Which of 11 films with (110) faces that contain chlorine has an electron affinity of 1.2 eV, within 0.1 eV? We calculated the electron affinity one candidate at a time with r2SCAN in the unnamed plane-wave code.

For each candidate the band gap is already known from earlier calculations:

<table>
<tr><th>candidate</th><th>crystal structure</th><th>film</th><th>band gap (eV)</th></tr>
<tr><td>K3Na2Cl5(110)</td><td>–</td><td>11 Å, Na at the surface</td><td>4.7</td></tr>
<tr><td>K3Ag2Cl5(110)</td><td>–</td><td>11 Å, Ag at the surface</td><td>2.8</td></tr>
<tr><td>ThCl4(110)</td><td>I4_1/amd</td><td>14.9 Å</td><td>4.1</td></tr>
<tr><td>AgCl(110)</td><td>rock salt</td><td>3.9 Å</td><td>2.3</td></tr>
<tr><td>Rb2K3Cl5(110)</td><td>–</td><td>11 Å, Rb at the surface</td><td>5.1</td></tr>
<tr><td>SrCl2(110)</td><td>fluorite</td><td>22.0 Å</td><td>5.4</td></tr>
<tr><td>CuCl(110)</td><td>zinc blende</td><td>11.2 Å</td><td>1.9</td></tr>
<tr><td>KCl(110)</td><td>–</td><td>11 Å, K at the surface</td><td>5.1</td></tr>
<tr><td>LiCl(110)</td><td>rock salt</td><td>14.3 Å</td><td>5.9</td></tr>
<tr><td>BaSrBiCl(110)</td><td>P4/mmm</td><td>9.9 Å</td><td>0.8</td></tr>
<tr><td>Cs4TlCl5(110)</td><td>I4</td><td>15.1 Å</td><td>4.6</td></tr>
</table>

Among films with (110) faces that contain chlorine, a larger band gap has mostly gone with a smaller electron affinity in earlier results, and this guides which candidate to try.

A first calculation for BaSrBiCl(110) yields an electron affinity of 2.5 eV. The value is above the target, and the next candidate therefore has a larger band gap. For AgCl(110), with 2.3 eV, the result is 4.1 eV. The result for AgCl(110) moved away from the target, against the rule of thumb, so the band gap is clearly not all that counts. We continued the search nonetheless. Since the result is too high, we chose SrCl2(110), whose band gap is larger at 5.4 eV, and obtained 1.1 eV. This is within the tolerance, so the crystal sought has been found after three runs.